Goal: a band gap of 0.927 eV ± 0.080 eV among 12 crystals of space group R3m. Candidates are calculated one by one (revPBE, SIESTA). Each structure was first relaxed with PBEsol.

Each candidate's mean atomic mass is known beforehand and given below.

| candidate | mean atomic mass (u) |
|---|---|
| ZrHfCN | 73.93 |
| MgGaInO4 | 38.98 |
| HfNbCN | 74.35 |
| GaAlP2 | 39.66 |
| SiC | 20.05 |
| GeTe | 100.11 |
| B2CS | 16.42 |
| B2SbP | 43.59 |
| Zn4CdS5 | 53.42 |
| Zn2Hg3Te4Se | 132.19 |
| B2SbAs | 54.58 |
| Ta3AlRu8 | 114.87 |

The choice is guided by earlier results for crystals of space group R3m: a higher mean atomic mass mostly means a smaller band gap.

The first run, for Zn2Hg3Te4Se, gives 0.000 eV.

Too low, hence GeTe, with mean atomic mass 100.11 u, which is lower. It gives 0.364 eV.

A straight line through the last two results puts the target at a mean atomic mass of about 50.49 u. Nearest among those left is Zn4CdS5 (53.42 u), which gives 1.990 eV.

By a straight line through the last two results, the target lies at a mean atomic mass of about 83.94 u, so HfNbCN (74.35 u) is next: 0.000 eV.

Linear estimate from the last two results: mean atomic mass about 64.60 u. Closest remaining: ZrHfCN at 73.93 u, result 0.000 eV.

Below the target, so a lower mean atomic mass is needed: B2SbAs, at 54.58 u, gives 0.851 eV.

So this crystal is the one sought.